We sought the pressure at which the mean nearest-neighbour distance of SiGe5 (P3m1) reaches 2.438 Å, within 0.001 Å, using PET-OMat-S calculations in UPET 0.3.1. Runs are available at 0, 0.5, 1 and 1.5 GPa and at no other settings.

The first run, at 0.5 GPa, gives 2.450 Å.

The current value is too high. As pressure usually brings the atoms closer together, the appropriate next setting is 1 GPa, and this yields 2.444 Å.

A straight line through the last two runs reaches the target at about 1.50 GPa. The nearest available setting is 1.5 GPa, which gives 2.438 Å.

This lies within the tolerance, and the search ends here.

All runs described above are summarised below, in the order in which they were performed.

\begin{tabular}{lr}
\hline
pressure (GPa) & mean nearest-neighbour distance (Å) \\
\hline
0.5 & 2.450 \\
1 & 2.444 \\
1.5 & 2.438 \\
\hline
\end{tabular}